Finding the biaxial strain in the (110) plane that gives Ga3SbP2 (I-4m2) the wanted density

This part concerns Ga3SbP2 (I-4m2). Using PET-MAD-S 1.6+D3(BJ) calculations in UPET, I search for the biaxial strain in the (110) plane at which its density is 5.056 g/cm³, give or take 0.020 g/cm³. For this question I am limited to the settings -4.5, -3, -1.5 and 0 %, and I cannot place runs between them.

At -1.5 % I get 4.912 g/cm³.

The value so far was too low. Since stretching a crystal usually lowers its density, I moved to -3 %, on the side this points to, and obtained 4.997 g/cm³.

From a straight line through the two most recent points, the target should be near -4.0 %. Running at -4.5 %, the closest available setting, gives 5.090 g/cm³.

I found no setting that works. The target of 5.056 g/cm³ falls between the results for -4.5 % and -3 %, and there is no available setting between these two. Both results miss the tolerance. The closest is -4.5 %, at 5.090 g/cm³. Interpolating linearly, I estimate that the target would be reached at about -4.0 %.